Search over the strain along [001] under uniaxial stress for a target volume per atom of InAlSb2 (P-4m2)

To locate the strain along [001] under uniaxial stress giving a volume per atom of 31.99 Å³ (within 0.01 Å³) for InAlSb2 (P-4m2), a series of PBEsol calculations was run in VASP 6.6.1. The grid of settings comprised 0, +0.8, +1.6 and +2.4 % only.

At +0.8 %, the initial calculation yielded 31.91 Å³.

The result was too low. It is known that stretching a crystal usually gives it more volume. The search therefore moved to +1.6 %, and this run gave 31.99 Å³. This agreed with the target of 31.99 Å³ within the tolerance, and no more runs were needed after two runs.